The pressure is varied until the lattice parameter a of NbAlO4 (P-4m2) equals 3.33 Å to within 0.01 Å. Each run is a calculation with PBE in VASP. The set of admissible settings is restricted to 0, 5, 10 and 20 GPa.

An initial calculation at 0 GPa yields 3.40 Å. At this stage the result is too high. It is known that pressure usually shortens the lattice parameters. The search therefore moves to 10 GPa, where the calculated value is 3.36 Å. A straight line through the last two runs reaches the target at about 17.5 GPa. The nearest available setting is 20 GPa, which gives 3.33 Å. The result matches the target within the tolerance, and the workflow stops after three runs.